### Searching among crystals that contain barium for a target formation energy

Here we search 12 crystals that contain barium for a formation energy of -1.0222 eV/atom within 0.0600 eV/atom. We run AM05 calculations in SIESTA, one candidate after the other.

From earlier calculations we already know the volume per atom of every candidate. These values are collected in the following table.

| candidate | volume per atom (Å³) |
|---|---|
| Ba3LaTa3O12 (R3m) | 13.7 |
| Ba2Hf4SnPbO12 (Pmm2) | 14.2 |
| BaTi2PbO6 (P4/mmm) | 12.4 |
| BaSr2Sn3O9 (P4/mmm) | 13.9 |
| Ba2TaFeO6 (Fm-3m) | 13.3 |
| Ba2ZrTiO6 (P4mm) | 13.8 |
| BaTiS3 (P4mm) | 22.0 |
| BaTiO3 (P4mm) | 12.8 |
| Ba3Pb2O7 (I4/mmm) | 17.3 |
| Ba2ZrSnO6 (P4/mmm) | 14.5 |
| BaSrTiNbO6 (F-43m) | 12.8 |
| Ba3BiN (P6_3/mmc) | 33.6 |

The search is guided by a trend seen in earlier results for crystals that contain barium, where a larger volume per atom mostly goes with a higher formation energy.

For BaSr2Sn3O9, our first candidate, the calculation gives -2.2804 eV/atom. Too low. We therefore choose BaTiS3, with a larger volume per atom of 22.0 Å³, and obtain -1.7507 eV/atom. A linear estimate from the last two results points to a volume per atom near 33.1 Å³. The closest remaining candidate is Ba3BiN (33.6 Å³), which gives -1.0172 eV/atom. So this crystal fits the target within the tolerance, and we stop here.